# Screening of crystals that contain platinum for volume per atom

This memo describes a search among 10 crystals that contain platinum for one with a volume per atom of 19.856 Å³, within 0.400 Å³. Candidates are calculated one by one with SevenNet-l3i5 in SevenNet. Known values of the mean atomic mass for the candidates are as follows.

```
candidate         mean atomic mass (u)
MnPt (P4/mmm)                      125
Pt2Sb (P4/nmm)                     171
PtBi2 (Pa-3)                       204
CoNiPt2Si8 (R3m)                    61
MnFe2PtB2 (Cmm2)                    64
CoNiPt2Ge4 (Pm)                    100
Al7Ni5Pt2 (P2/m)                    62
CoPtB2 (Pmn2_1)                     69
PtRuSiGe (Pm)                       99
PtRu2 (C2/m)                       132
```

Within crystals that contain platinum, earlier results show a larger volume per atom for most of those with a higher mean atomic mass. This serves as a guide in choosing among the candidates.

The first candidate is CoPtB2, whose volume per atom comes out as 9.640 Å³. The result lies below the target, so Pt2Sb is taken next because of its higher mean atomic mass of 171 u. It gives 18.748 Å³. To raise the result, the next crystal has a higher mean atomic mass: PtBi2, at 204 u. Its calculation gives 26.517 Å³. The results to date indicate that the sought crystal would have its mean atomic mass in the range 171 u to 204 u. This follows from the rule that directed the search. Of the candidates still untried, none falls within this range. The best result obtained was 18.748 Å³, for Pt2Sb.